At which biaxial strain in the (100) plane does the density of Sn4TeSeS2 (Pm) reach 5.55 g/cm³, within 0.01 g/cm³? Calculations with rev-vdW-DF2 in VASP answer this. No setting other than -1, -0.5, 0, +0.5 and +1 % can be run.

Starting at 0 %, we obtain 5.58 g/cm³. Because stretching a crystal usually lowers its density, a result that is too high points to +0.5 %. That run gives 5.56 g/cm³. The result is within tolerance, which ends the search after two runs.